The aim is to find, among 16 crystals that contain lead, one with a net spin moment per atom of 0.969 μB, within 0.060 μB. Candidates are calculated one after the other with LDA in FLEUR MaX-R8.1. The geometries had been relaxed with PBEsol before the present calculations.

Previous calculations provide the following density of states near the Fermi level for the candidates.

| candidate | DOS within 0.2 eV of the Fermi level (states/eV per atom) |
|---|---|
| HfRuPb2O6 (I4/m) | 0.4 |
| FePb (P6/mmm) | 1.0 |
| GdRu2Pb2 (I4/mmm) | 1.0 |
| TiRuPb2O6 (I4/m) | 0.6 |
| Fe2SnPbO6 (Fm-3m) | 0.4 |
| MnCo3Sn3Pb (R3) | 0.9 |
| Fe2RuPb (Heusler) | 1.3 |
| Co3Pb2S2 (R-3m) | 0.9 |
| TaFePb2O6 (P4/mmm) | 0.3 |
| MnCo3Si3Pb (R3) | 0.7 |
| MnPb (CsCl type) | 1.4 |
| MnCoPb (half-Heusler) | 1.0 |
| MnCo2Pb (Heusler) | 0.4 |
| MnAlPb (P4/nmm) | 0.7 |
| FePb (P2_13) | 1.3 |
| ErZnPb (half-Heusler) | 5.4 |

The choice of the next candidate follows a trend from earlier results for crystals that contain lead: where the density of states near the Fermi level is higher, the net spin moment per atom is mostly larger as well.

The search starts with MnCo3Sn3Pb, which gives 0.313 μB. Below target, so the next candidate is MnPb, with a higher density of states near the Fermi level of 1.4 states/eV per atom. It gives 1.805 μB. Since the value is above the target, the search moves to a lower density of states near the Fermi level. FePb (P6/mmm), at 1.0 states/eV per atom, yields 1.008 μB. With this result inside the tolerance, the crystal is identified and the search is complete after three runs.